Screening crystals of space group Immm that contain palladium for a chosen density of states near the Fermi level

Which of these 9 crystals of space group Immm that contain palladium has a density of states near the Fermi level of 0.80 states/eV per atom? We accept anything within 0.05 states/eV per atom and check candidates one by one with PBEsol calculations in Quantum ESPRESSO.

The table below gives the mean atomic mass of each candidate, which we know in advance.

| candidate | mean atomic mass (u) |
|---|---|
| NiPd2Si6 | 48.89 |
| VPd2 | 87.93 |
| Fe2Pd | 72.70 |
| Ba2PdO3 | 71.51 |
| Ni6Pd | 65.51 |
| PdPt2 | 165.53 |
| Fe3Pd | 68.49 |
| Co2Pd | 74.76 |
| Ni2Pd | 74.60 |

Earlier results for crystals of space group Immm that contain palladium show that those with a higher mean atomic mass mostly have a higher density of states near the Fermi level, and we use this to guide the choice. Our first choice is PdPt2, and we get 1.83 states/eV per atom. The result exceeds the target. The next choice, VPd2, has a lower mean atomic mass of 87.93 u and gives 0.82 states/eV per atom. That matches the target of 0.80 states/eV per atom, and we can stop after two runs.